### Locating a required minimum optical phonon frequency among crystals of space group R3m that contain tellurium

From a set of 12 crystals of space group R3m that contain tellurium, a crystal with a minimum optical phonon frequency of 16 cm⁻¹, within 1 cm⁻¹, is to be found. For this, SevenNet-0 calculations in SevenNet 0.13.0 are carried out on one candidate after another. The following table gives, for each candidate, the mean nearest-neighbour distance taken from earlier calculations.

| candidate | mean nearest-neighbour distance (Å) |
|---|---|
| Cu3TeS3Cl | 2.330 |
| GeSn3TeS7 | 2.545 |
| Cd3PbTe4 | 2.901 |
| Zn5Te4Se | 2.618 |
| GaAuTeSe | 2.543 |
| Al2TeC | 2.133 |
| HgPbTeSe | 2.851 |
| Cd5Te4Se | 2.814 |
| CrAgTeSe | 2.663 |
| ZnHgTeS | 2.571 |
| ZnCdTeSe | 2.590 |
| ZnPbTeSe | 2.674 |

Among crystals of space group R3m that contain tellurium, earlier results indicate that a larger mean nearest-neighbour distance mostly goes with a lower minimum optical phonon frequency. The search uses this as a guide.

The first calculation concerns CrAgTeSe. Its minimum optical phonon frequency comes out at 35 cm⁻¹.

Because the result lies above the target, the choice falls on a crystal with a larger mean nearest-neighbour distance, namely Cd3PbTe4 (2.901 Å). The calculated value is 16 cm⁻¹.

The target is met by Cd3PbTe4, with 16 cm⁻¹, after two runs.